Goal: a band gap of 5.866 eV (tolerance 0.020 eV) for AlClO (Pmmn), by adjusting the strain along [100] under uniaxial stress. Method: PBE+D2 in Quantum ESPRESSO 7.5. The crystal structures were relaxed beforehand with PBE+D3(BJ). Only the settings -2, -1, 0, +1 and +2 % are open to me for calculations.

I began with a run at 0 %, which gave 5.785 eV.

The value is below the target. To find the direction, I tried -2 %, which gave 5.938 eV.

A straight line through the last two runs reaches the target at about -1.1 %. The nearest available setting is -1 %, which gave 5.866 eV.

The result lies within the tolerance of the target, so no further runs are needed.